# Adjustment of share of Ti replaced by Ge to obtain a prescribed lattice parameter a for Ti2N2O (Cmc2_1)

The share of Ti replaced by Ge at which the lattice parameter a of Ti2N2O (Cmc2_1) equals 9.3902 Å within 0.0300 Å is sought. Calculations are carried out with PBEsol in GPAW. Runs are restricted to the settings 0, 25, 50, 75 and 100 %.

The first run is made at 0 % and gives 10.0322 Å. The first run was made at the extreme setting of the range, and the value obtained there was too high. Only settings on one side remain, so 50 % is run next. It gives 9.8293 Å. The last step went in the right direction but not far enough, so the next run is made further on, at 75 %. It gives 9.6098 Å. Since the last change brought the value closer but not yet to the target, a run at 100 %, beyond the previous setting, is carried out and yields 9.3749 Å. The search therefore ends, the target of 9.3902 Å having been reached within the tolerance after four runs.